Looking through crystals of space group P-4m2 that contain carbon for the required density of states near the Fermi level

The question is which of 11 crystals of space group P-4m2 that contain carbon has a density of states near the Fermi level of 0.65 states/eV per atom, within 0.03 states/eV per atom. I answer it by calculating the candidates one after another with PBE in the unnamed code.

Here is the mean atomic mass of every candidate, known in advance.

```
candidate    mean atomic mass (u)
Sc2Co3Ru3C2                 59.39
GePb2C                     124.76
Si2GeC                      35.20
Sc2Ni3Ru3C2                 59.32
Sc2Fe3Ru3C2                 58.47
Al2Fe3Mo3C2                 53.34
Mn3Zn2Cr3C2                 47.56
Sc2Pd3Ru3C2                 73.64
GeSn2C                      80.52
Sc2Cu3Ru3C2                 60.78
Ti3C2F                      31.10
```

For crystals of space group P-4m2 that contain carbon, the density of states near the Fermi level is mostly lower where the mean atomic mass is higher, according to earlier results. This guided my choice.

I started with Sc2Pd3Ru3C2. Its density of states near the Fermi level comes out as 0.55 states/eV per atom.

The value is below the target. I therefore chose Sc2Co3Ru3C2, with its lower mean atomic mass of 59.39 u, and got 0.56 states/eV per atom.

Since the result is too low, I moved to Al2Fe3Mo3C2, whose mean atomic mass is lower at 53.34 u. The result is 0.81 states/eV per atom.

Drawing a straight line through the two latest results suggests a mean atomic mass of roughly 57.21 u. The closest remaining crystal is Sc2Fe3Ru3C2, at 58.47 u, which yields 0.91 states/eV per atom.

Against the rule of thumb, Sc2Fe3Ru3C2 took the result further from the target. The mean atomic mass is clearly not the only factor, and the search goes on. Since the result is too high, I moved to Sc2Ni3Ru3C2, whose mean atomic mass is higher at 59.32 u. The result is 0.64 states/eV per atom.

With this result, I have found the crystal I was looking for, after five runs.